Working out the biaxial strain in the (001) plane needed for a given band gap in C (diamond)

We used GPAW with PBEsol to work out which biaxial strain in the (001) plane gave C (diamond) a band gap of 3.767 eV, allowing 0.090 eV either way. Only the settings 0, +1.2, +2.4 and +3.6 % are admissible for the calculations.

We started at +2.4 % and got 3.196 eV. The value was below the target, but a single point did not show the direction, so we tried +1.2 % next and got 3.603 eV.

Since the last step had not gone far enough, we went on past it to 0 %. That gave 4.035 eV. In the end no setting worked. The target of 3.767 eV lay between the results for 0 % and +1.2 %, which were neighbours, but neither result fell within the tolerance. The closer one was +1.2 %, with 3.603 eV. A straight line between the two results reached the target at about +0.7 %.